At which biaxial strain in its plane does the band gap of Sb2SeSI2 (single layer) reach 1.675 eV, within 0.006 eV? Calculations with PBE+D3(BJ) in ABINIT 10.8.3 answer this. The available settings are limited to -3, -1.5, 0, +1.5 and +3 %.

First run at +3 %: 1.611 eV. The result of the first run, made at an end of the range, is too low. Only settings on one side are left, and +1.5 % comes next, giving 1.671 eV. This meets the target within the tolerance. The search ends after two runs.